In this example, the question is which of 8 films with (110) faces has an electron affinity of 3.72 eV, within 0.02 eV. We calculate the electron affinity for one candidate at a time, using LDA in CP2K. As a preparation step, all crystal structures were relaxed with HSE06.

Since the band gap of each candidate was calculated earlier, we can list it right away:

| candidate | crystal structure | film | band gap (eV) |
|---|---|---|---|
| GaAlSb2(110) | I-42d | 17.4 Å | 0.6 |
| HgZnTe2(110) | I-42d | 8.9 Å | 1.2 |
| Bi2SeO6(110) | Ccce | 5.3 Å | 3.0 |
| MgHgTe2(110) | I-42d | 6.8 Å | 1.5 |
| SnO2(110) | Pbcn | 7.3 Å | 1.3 |
| HC2N3(110) | Cmc2_1 | 7.7 Å | 3.1 |
| GeSn4Te5(110) | I4 | 13.9 Å | 0.9 |
| La2SeNF(110) | C2/m | 11.4 Å | 1.9 |

Since earlier results for films with (110) faces show that a larger band gap mostly comes with a smaller electron affinity, the band gap gives us a hint about where to look.

The first candidate is HgZnTe2(110), and its electron affinity comes out as 4.03 eV.

The value lies above the target. A crystal with a larger band gap is therefore next: MgHgTe2(110), whose band gap is 1.5 eV. It gives 3.97 eV.

Next, we draw a straight line through the last two results. It meets the target near a band gap of 2.7 eV, so we take Bi2SeO6(110), the closest remaining candidate at 3.0 eV, and get 3.73 eV.

This is the crystal we were looking for, so the search is finished.